The aim is to find, among 14 crystals that contain zinc, one with a band gap of 4.03 eV (tolerance 0.10 eV). Each candidate is calculated in turn with PBE0@PBE in GPAW 26.7.0. Relaxation of the structures was done earlier with PBE.

Listed below is the mean atomic mass of each candidate, already known:

| candidate | mean atomic mass (u) |
|---|---|
| MgZn5O6 (Cm) | 37.3 |
| Mg3ZnO4 (Pm-3m) | 25.3 |
| ZnBeO2 (I-42d) | 26.6 |
| Mg9Zn2CdO12 (C2/m) | 27.2 |
| Ba5Sr3Zn4S12 (Pm) | 66.5 |
| MgZnGe2O4 (Pm) | 37.4 |
| Zn3HgSeS3 (P3m1) | 71.5 |
| Zn2BeSeS2 (P3m1) | 47.1 |
| Zn3P2 (Ia-3) | 51.6 |
| Ba2ZnBiP (Ima2) | 116.0 |
| ZnCdSn2O6 (R3) | 51.1 |
| Mg3Zn5O8 (Pm) | 33.0 |
| ZnCdGeSnO6 (R3) | 46.5 |
| Na2ZnSnO4 (C2/m) | 36.8 |

For crystals that contain zinc, earlier results mostly pair a higher mean atomic mass with a smaller band gap, and this guides the search.

1. The first candidate is ZnBeO2, with a band gap of 5.17 eV.
2. Too high. Next is Zn3P2, with the higher mean atomic mass of 51.6 u, giving 1.68 eV.
3. A straight line through the last two results puts the target at a mean atomic mass of about 34.8 u. Closest among those left is Mg3Zn5O8 (33.0 u), which gives 4.01 eV.

The result is within tolerance, so this is the crystal sought, and the search ends after three runs.